Finding the share of Pb replaced by Cd that gives PbF2 (fluorite) a target density

Using PBE as run in Quantum ESPRESSO 7.5, calculations are performed for PbF2 (fluorite) at several values of the share of Pb replaced by Cd until its density lies within 0.08 g/cm³ of 6.96 g/cm³. It should be kept in mind that the runs are restricted to the settings 0, 25, 50, 75 and 100 %.

At 100 %, the first run gives a value of 6.04 g/cm³. The search began at one of the two extreme settings, and the value obtained there was too low. This leaves only the settings on a single side as options, and 50 % was run next. It gave 6.97 g/cm³. This is within the tolerance, and the search ends here after two runs.